The aim of this search is to find which of 11 crystals that contain germanium has a band gap of 2.318 eV, within 0.090 eV. The band gap is calculated for one candidate at a time with PBEsol in VASP 6.6.1.

The mean nearest-neighbour distance of each candidate is known from earlier calculations and is listed below.

| candidate | mean nearest-neighbour distance (Å) |
|---|---|
| MgZnGe2O4 (Cm) | 1.95 |
| SiGe (P6_3/mmc) | 2.37 |
| MgSc2GeO6 (P2_1/c) | 1.94 |
| CsRbGeI6 (F-43m) | 3.04 |
| Ti3GeC2 (P6_3/mmc) | 2.20 |
| Co8Si7Ge (Cm) | 2.26 |
| Si2GeSnO8 (Pm) | 1.83 |
| ZrTi2TaSi4Ge4 (C222) | 2.59 |
| Zr2HfGeO8 (R-3m) | 2.12 |
| GeSn3O8 (P2) | 1.96 |
| HfGe (rock salt) | 2.68 |

Within crystals that contain germanium, earlier results suggest that the band gap is mostly smaller where the mean nearest-neighbour distance is larger. The candidates are chosen with this in mind.

The search started from Ti3GeC2, for which the calculated band gap is 0.000 eV. Since the value falls short of the target, the next candidate was chosen with a smaller mean nearest-neighbour distance. This is Si2GeSnO8, at 1.83 Å, and the result was 2.280 eV. This crystal meets the requirement, and the search is accordingly closed.